**Strain along [0001] under uniaxial stress as a control on the mean nearest-neighbour distance of SiSnC2 (P6_3mc)**

Using PET-OMat-S in UPET 0.3.1, we look for the strain along [0001] under uniaxial stress that brings the mean nearest-neighbour distance of SiSnC2 (P6_3mc) to 1.9607 Å, allowing a tolerance of 0.0005 Å. It should be kept in mind that the calculations were restricted to -1.5, -1, -0.5 and 0 %.

We begin at 0 %, where the calculation yields 1.9670 Å. The current value is too high, and the physics offers a clear guide here: stretching a crystal usually moves its atoms apart. Following this, the search turns to -1 %, where the value is 1.9607 Å. That result is close enough to the target, so no further runs are needed. In total the search took two runs.